The question is which shear strain between [0001] and [1-100] gives LiNbO3 (R3c) a mean nearest-neighbour distance of 1.939 Å, within 0.001 Å. Runs at several settings with MACE-MPA-0 in MACE answer it. For reference, the available settings are 0, +1.2, +2.4 and +3.6 %, and no others.

The first run, at +3.6 %, gives 1.931 Å. Since the first run already used the outermost setting and fell short, only one side of the range is left to try. With +1.2 %, the value comes out at 1.939 Å. This falls within the tolerance, so the search is complete.